### Searching among point defects in crystals that contain tungsten for a chosen change in volume per atom

This section asks which of 14 point defects in crystals that contain tungsten reaches a change in volume per atom of 4.063 %, to within 0.200 %. Candidates are calculated one by one with optB88-vdW in CP2K.

The candidates are listed below together with their distance to the site's neighbours. Each value is taken from earlier calculations.

```
candidate   crystal structure                                                                 defect  mean distance to neighbours (Å)
W2TeSe3                  P3m1                                                               8.33% Cl                            2.538
WS2                  P6_3/mmc                                             Lu-doped, cell of 24 atoms                            2.549
WTeSe                   P-6m2                                             Bi-doped, cell of 24 atoms                            3.088
W3MoTe2Se6               Pmm2                                              I-doped, cell of 24 atoms                            2.807
WMoSe3S                  P3m1                                             Br-doped, cell of 36 atoms                            2.683
Ta2WMoSi8                Cmm2                                                                 25% Nb                            2.682
W2Te3S                     Pm                                                                 25% Sb                            2.727
WSeS                     P3m1                                                               8.33% As                            2.562
W2TeSe2S                 P3m1                                              P-doped, cell of 24 atoms                            2.431
WTeS                    P-3m1  As-doped, −2.25% biaxial strain in the (0001) plane, cell of 24 atoms                            2.581
TaWTeS3                  P3m1                                                               16.7% Cl                            2.554
NbW2MoS8                P-6m2                                                               12.5% Sb                            3.038
TaWMo2Si8                Pmmm                                                               6.25% In                            2.763
TaVWN3                    P-6                                                               16.7% Nb                            2.160
```

Within point defects in crystals that contain tungsten, earlier results show a trend. Those whose distance to the site's neighbours is larger mostly have a change in volume per atom that is larger. This trend guides which candidate is taken next.

The first candidate, TaWTeS3 with 16.7% Cl, gives -0.279 %.

Being below the target, this calls for a candidate with a larger distance to the site's neighbours. NbW2MoS8 with 12.5% Sb, at 3.038 Å, gives 3.951 %.

This value is within the tolerance. The search thus ends after two runs with this crystal.